### Finding the share of Co replaced by Pt that gives Ti3Co3Si2Ge (P-62m) a chosen formation energy

The formation energy of Ti3Co3Si2Ge (P-62m) is to reach −0.845 eV/atom within 0.008 eV/atom. The share of Co replaced by Pt needed is found by calculations with PBEsol in VASP 6.6.1. The available settings are limited to 0, 33.3, 66.7 and 100 %.

First run at 0 % gives −0.786 eV/atom. The first run used the extreme setting, and its value was too high, so only settings on one side remain. Next is 66.7 %, giving −0.898 eV/atom. By a straight line through the last two runs, the target lies at about 35 %. Run at 33.3 %, the nearest available: −0.843 eV/atom. The search is complete after three runs, as this result lies within tolerance.

The table lists every run in the order performed.

```
share replaced (%)  formation energy (eV/atom)
0                                       −0.786
66.7                                    −0.898
33.3                                    −0.843
```